# BiBrO (P4/nmm): the biaxial strain in the (001) plane needed for a target minimum direct gap

At which biaxial strain in the (001) plane does the minimum direct gap of BiBrO (P4/nmm) reach 1.918 eV, within 0.010 eV? LDA calculations in GPAW answer this. The geometries used here were relaxed with PBE+D3(BJ) in an earlier step. The accessible settings are limited to 0, +0.8, +1.6 and +2.4 %.

Run one, at +1.6 %: 1.950 eV.

This is too high, and a single run does not show which way to go. A second run at 0 % gives 2.129 eV.

The direction was wrong. At +2.4 %, on the other side, the value is 1.880 eV.

The search ends without a match. The neighbouring settings +1.6 % and +2.4 % give results on either side of 1.918 eV, both outside the tolerance. +1.6 % comes closest, with 1.950 eV. Linear interpolation puts the target at about +1.97 %.

For reference, the full set of runs follows in chronological order.

```
strain (%)  minimum direct gap (eV)
1.6                           1.950
0                             2.129
2.4                           1.880
```